For Sr2ZrHfO6 (P4/mmm), the pressure is varied until the volume per atom equals 14.199 Å³ within 0.070 Å³. All runs use PET-OMat-S in UPET 0.3.1. Runs are restricted to the settings 0, 4, 8 and 16 GPa.

The first run is made at 0 GPa. Result: 14.355 Å³.

The value so far is too high. Since pressure lowers the volume per atom, 4 GPa was run next. It gave 14.013 Å³.

No available setting satisfies the tolerance. 0 GPa and 4 GPa are neighbours whose results enclose 14.199 Å³, but neither is close enough. 0 GPa is the closest, with 14.355 Å³. Linear interpolation between them gives about 1.8 GPa.